Using UPET 0.3.1 with PET-OMAD-S, 11 crystals of space group P3m1 that contain selenium are screened one at a time for a shear modulus of 13.0 GPa, within 0.5 GPa.

Known values of the volume per atom, from earlier calculations, are as follows.

\begin{tabular}{lr}
\hline
candidate & volume per atom (Å³) \\
\hline
Hg8SeS7 & 25.7 \\
MgZn2SeS2 & 21.3 \\
MgHg2SeS2 & 25.5 \\
MgCd5Se3S3 & 26.1 \\
ZnCd2HgSe2S2 & 25.1 \\
Zn4TeSe2S & 22.9 \\
Mg2Zn2Cd2Se5S & 24.9 \\
Zn3Cd3Se5S & 24.6 \\
HgCdSe2 & 28.5 \\
MgCd2SeS2 & 25.1 \\
Mg3Sn3SeS5 & 21.0 \\
\hline
\end{tabular}

Earlier results for crystals of space group P3m1 that contain selenium show that those with a larger volume per atom mostly have a lower shear modulus. This guides the choice of candidates.

1. A first calculation for Zn4TeSe2S returns 26.3 GPa.
2. Next, MgCd5Se3S3, picked for its larger volume per atom of 26.1 Å³ because the last value was too high. It returns 15.1 GPa.
3. The value is above target. A larger volume per atom should help, so HgCdSe2 (volume per atom 28.5 Å³) was run next and gives 13.3 GPa.

That matches the target of 13.0 GPa, and the search ends after three runs.